The question is at which share of Zr replaced by Nb the lattice parameter b of ZrSe2 (P2_1/c) comes to 6.584 Å, within 0.002 Å. It was answered by calculations with PET-OMat-S using UPET. Only the values 0, 6.25, 12.5 and 25 % can be sampled in the calculations.

The search was begun at 12.5 %, where 6.579 Å was obtained. As the value was too low and the direction of change was not yet known, a second run was made at 25 %. It gave 6.574 Å. Since the last step led away from the target, the setting was changed to 0 %, on the other side, yielding 6.713 Å.

As the target is bracketed by 0 % and 12.5 %, the next calculation was carried out at 6.25 %, which gave 6.585 Å. This result is within the tolerance, so the search was concluded. Exactly 6.584 Å would be obtained at about 7.29 %, according to interpolation between the runs.